We want a volume per atom of 17.2 Å³ for W (bcc), within 0.4 Å³. The setting to change is the share of W replaced by In. All runs are PW91 calculations in GPAW. Only a fixed set of settings can be used. These are 0, 25, 50, 75 and 100 %.

Our first calculation is at 100 %. It yields 27.4 Å³. We started at an extreme setting. The value there is too high. This leaves settings on one side only. Next comes 75 %, with a result of 21.6 Å³. A linear estimate puts the target at about 56 %. We choose the nearest setting, 50 %. The run gives 18.2 Å³. The step helped, but too little. A run further on, at 25 %, gives 17.1 Å³. That is within the tolerance, so the search stops here.